The question is at which biaxial strain in the (001) plane the volume per atom of MnFeNi6 (P4/mmm) reaches 11.377 Å³, within 0.020 Å³. I answered it with MEAM calculations in LAMMPS. Only -1.2, 0, +1.2 and +2.4 % are available as settings for the runs.

Starting at 0 %, the result is 11.273 Å³. So far the value is too low. The next setting follows from the fact that stretching a crystal usually gives it more volume, which points to +1.2 %. Its result is 11.384 Å³. That is within the tolerance, so the search stops here.